13 crystals that contain carbon are candidates. Goal: density 4.77 g/cm³ within 0.30 g/cm³. The density of each is computed in turn with PET-OMat-S in UPET.

For each candidate the mean atomic mass is known in advance:

| candidate | mean atomic mass (u) |
|---|---|
| Hf3SnC4 (P-43m) | 87.8 |
| TiC (WC type) | 29.9 |
| TiMoC2 (P-6m2) | 42.0 |
| NiCO3 (R-3c) | 23.7 |
| WMoC2 (P6_3/mmc) | 76.0 |
| Sc2CS (P3m1) | 33.5 |
| SiGeC14 (Imm2) | 16.8 |
| Ga3Ni9C (P4/mmm) | 57.6 |
| NiC (Cmcm) | 35.4 |
| TiTa5C3N3 (Imm2) | 85.9 |
| Cr3RuCN3 (P3m1) | 38.9 |
| TaNbVC3 (P-6) | 60.1 |
| HfNb2VC4 (R3m) | 57.9 |

Guide for the choice: in earlier results on crystals that contain carbon, those with a higher mean atomic mass mostly had a higher density.

First candidate: Cr3RuCN3. Its density is 7.44 g/cm³.

Too high. Next is SiGeC14, with the lower mean atomic mass of 16.8 u, giving 3.92 g/cm³.

By a linear estimate from the last two results, the target lies at about 22.1 u in mean atomic mass. Next is NiCO3 (23.7 u): 4.22 g/cm³.

From a straight line through the last two points, the target corresponds to a mean atomic mass of about 36.4 u. NiC, at 35.4 u, comes nearest among those left and yields 7.11 g/cm³.

The last two results, joined by a straight line, place the target near a mean atomic mass of 25.9 u. TiC, with 29.9 u, is closest of those left. Result: 4.62 g/cm³.

This meets the target. Result: TiC, 4.62 g/cm³, after five runs.